For Si (P6_3/mmc), we look for the thickness of a hydrogen-capped film with (11-20) faces at which the ionisation energy comes to 4.61 eV within 0.05 eV. All runs use PBEsol and are done in Quantum ESPRESSO. Runs can be done at 3.8, 7.7, 11.5 and 15.3 Å, but not at any setting in between or beyond.

Our starting point is 3.8 Å, which gives 5.64 eV.

The value from the first run, taken at one end of the settings, is too high. Settings on one side are all that is left to try. Next comes 11.5 Å, giving 4.62 eV.

This result is close enough, so no further runs are needed.